Calculations with PBEsol in GPAW 26.7.0 are used to find the share of Cd replaced by Zn at which K2Cd2O3 (P2_1/c) has a band gap of 0.750 eV, to within 0.040 eV. The choice is limited to 0, 25, 50, 75 and 100 %, because runs were possible only at these settings.

A first run at 50 % results in 0.984 eV. This is too high, and one run does not show which way to go, so a second run is made at 25 %. It gives 0.766 eV. This meets the target within the tolerance, which ended the search.